Looking for the strain along [100] under uniaxial stress that puts the transverse strain of LaYPt4Si4 (Cmmm) at 0.22 % to within 0.04 %, using PBEsol calculations in VASP. The available settings are limited to -1, -0.5, +0.5 and +1 %, and the answer must be sought among these.

First run at +0.5 %: −0.21 %.

−0.5 % is the next setting to try, since the current value is too low and a crystal that is stretched in one direction usually shrinks across it. It comes out at 0.21 %. This falls within the tolerance of the target, and the search ends after two runs.